This example shows how to search 11 crystals that contain chlorine for a density of 3.1 g/cm³, to within 0.2 g/cm³, by calculating the density of one candidate at a time with PET-OMat-S+D3(BJ) in UPET.

The mean atomic mass is already known for all the candidates. It is listed below.

```
candidate      structure  mean atomic mass (u)
Al2PBrCl2           P2/m                    39
GaCl3               C2/m                    44
Hf2BrN2Cl            R3m                    83
Cs2InAgBr3Cl3       Fmm2                    83
MnH4Cl2O2           C2/m                    18
CuBiCl4             C2/m                    69
CaMgBr2Cl2            Cm                    49
PbBiClO2            Cmcm                    97
AlGaCl6               C2                    39
CuBiSCl2            Cmcm                    75
NaCl           CsCl type                    29
```

A helpful pattern from earlier results on crystals that contain chlorine is that a higher mean atomic mass usually comes with a higher density. We follow it when choosing. The first candidate is PbBiClO2. Its density comes out as 8.2 g/cm³. We are above the target, so we go to AlGaCl6, whose mean atomic mass is lower at 39 u. This gives 2.8 g/cm³. Fitting a straight line to the last two results, we expect the target near a mean atomic mass of 42 u. We try GaCl3, the nearest remaining candidate at 44 u, and get 3.1 g/cm³. The result is near enough to 3.1 g/cm³, and this crystal is the one we wanted.